**Screening crystals of two elements for a target transverse speed of sound**

To find which of 9 crystals of two elements had a transverse speed of sound of 1.1 km/s (tolerance 0.1 km/s), I calculated the transverse speed of sound candidate by candidate using UPET 0.3.1 with PET-OMAD-S.

The table below lists the volume per atom of each candidate, taken from earlier calculations.

```
candidate  structure  volume per atom (Å³)
Ir3Si2         P-3m1                 14.02
RuC2            Pmmn                  9.62
ZnO        rock salt                  9.71
Al3Ag          P-6m2                 16.25
NbPt            R-3m                 16.08
ScCu       CsCl type                 16.53
CuIr             P-1                 13.52
BaNa2       P6_3/mmc                 43.67
NaHg2         P6/mmm                 23.25
```

In earlier results for crystals of two elements, the transverse speed of sound was mostly lower when the volume per atom was larger, which I used to pick the next candidate.

The search began with ZnO, for which I got 3.2 km/s.

That was too high, so I took a crystal with a larger volume per atom next: ScCu, with a volume per atom of 16.53 Å³. It gave 2.7 km/s.

Too high, so I moved to a larger volume per atom and tried NaHg2, whose volume per atom is 23.25 Å³. The result was 1.1 km/s.

Since that was close enough to 1.1 km/s, this crystal was the one sought.